### Which of the crystals that contain bismuth has the volume per atom I want?

The question now is which of 13 crystals that contain bismuth has a volume per atom of 27.0 Å³, to within 0.7 Å³. I calculate the volume per atom with PET-OMat-S+D3(BJ) in UPET 0.3.1, one candidate at a time. What I have to start with is the mean atomic mass of each candidate, listed below.

| candidate | mean atomic mass (u) |
|---|---|
| NbBiBr8 (C2/m) | 94 |
| Be2BiI (P3m1) | 88 |
| TiWBi2O8 (C2) | 65 |
| ScBiTeSe2 (R3m) | 108 |
| TiCoBi (half-Heusler) | 105 |
| Bi2I5Br (Cm) | 142 |
| AgBiO2 (R-3m) | 87 |
| TaNb2BiO10 (Amm2) | 53 |
| BiSbTeSe2 (P2/m) | 123 |
| Bi4Sb4TeSe5S6 (Pm) | 102 |
| Na2La2BiCl5 (I4/mmm) | 71 |
| AlGa2InBi2As2 (Pm) | 106 |
| BiSbTe3 (R3m) | 143 |

I rely on a pattern seen earlier for crystals that contain bismuth: those with a higher mean atomic mass mostly show a larger volume per atom.

1. My first choice is BiSbTe3, with a result of 32.9 Å³.
2. That is too high, so I turn to a crystal with a lower mean atomic mass: BiSbTeSe2, at 123 u. It gives 29.1 Å³.
3. A linear estimate from the last two runs gives a mean atomic mass of about 112 u. The closest candidate still available is ScBiTeSe2, at 108 u, and it comes out at 26.9 Å³.

That is within the tolerance, so this is the crystal I was looking for.